Which of 12 crystals of three elements has a maximum zone-centre phonon frequency without LO shift of 366 cm⁻¹, to within 30 cm⁻¹? We calculate the maximum zone-centre phonon frequency without LO shift for one candidate at a time, using PBEsol in VASP. From earlier calculations we have the mean nearest-neighbour distance for each candidate. These values are shown below.

| candidate | mean nearest-neighbour distance (Å) |
|---|---|
| Zn3CdS4 (Amm2) | 2.3355 |
| CdHg4S5 (Imm2) | 2.5406 |
| Ca2AsBr (P-6m2) | 2.8956 |
| TaW2Mo3 (P4/mmm) | 2.7279 |
| Cd4TeS3 (P-4m2) | 2.5712 |
| Al2GaP3 (I-4m2) | 2.3638 |
| CaBrCl (Cmmm) | 2.7681 |
| BeMoO4 (F-43m) | 1.6398 |
| YPtP (half-Heusler) | 2.6953 |
| WMoO6 (P4/mmm) | 1.8979 |
| LuNiP (half-Heusler) | 2.5080 |
| Rb2PdC2 (P-3m1) | 2.1553 |

Earlier results for crystals of three elements show that mean nearest-neighbour distance and maximum zone-centre phonon frequency without LO shift mostly move in opposite directions, so that a larger mean nearest-neighbour distance tends to go with a smaller value of maximum zone-centre phonon frequency without LO shift. We use this to guide the choice among the candidates.

We start with YPtP, for which the calculation gives 226 cm⁻¹.

That falls short, so we pick a candidate with a smaller mean nearest-neighbour distance, namely CdHg4S5 (2.5406 Å), which yields 280 cm⁻¹.

A straight line through the last two results puts the target at a mean nearest-neighbour distance of about 2.2942 Å. Of the candidates left, Zn3CdS4 comes nearest with 2.3355 Å, and it gives 347 cm⁻¹.

We have therefore found the crystal we were looking for, after three runs in total.